The task is to pick from 9 crystals of space group P2_1/m one whose minimum direct gap is 1.263 eV, to within 0.080 eV. I run LDA calculations in GPAW for one candidate after another. All structures were first relaxed with r2SCAN, and I used them as they were. The table lists the mean atomic mass, which I already have for all candidates.

```
candidate  mean atomic mass (u)
BaTeO3                    62.59
PbSO3                     57.45
Ge2SnN4                   45.71
HfTiSe4                   90.37
NaHS                      18.69
CuBiO2                    76.13
SrSO3                     33.54
PbTeO3                    76.56
TaVO5                     44.56
```

I choose using a trend from earlier results for crystals of space group P2_1/m: where the mean atomic mass is higher, the minimum direct gap is mostly smaller.

The first candidate is SrSO3. Its minimum direct gap is 4.371 eV. The value is too high, so the next candidate is HfTiSe4, with a higher mean atomic mass of 90.37 u. It yields 0.228 eV. Linear estimate: a mean atomic mass of about 76.17 u. Among the remaining crystals CuBiO2 is closest, with 76.13 u, and I find 1.249 eV. That matches the target of 1.263 eV within the tolerance, so I stop here.